### Finding the biaxial strain in the (0001) plane for a target in-plane stress in NbMoN2 (P-3m1)

The workflow varies the biaxial strain in the (0001) plane for NbMoN2 (P-3m1). It stops when the calculated in-plane stress is within 1.000 GPa of 13.662 GPa. All runs use PBEsol in GPAW. Only the settings -2, -1, +1 and +2 % are available for runs.

Run one uses +1 %. It yields 6.799 GPa.

The current value is too low. It is known that more stretching needs more tensile stress. The search therefore moves to +2 %, which gives 12.968 GPa. This value lies within the tolerance. The search is complete after two runs.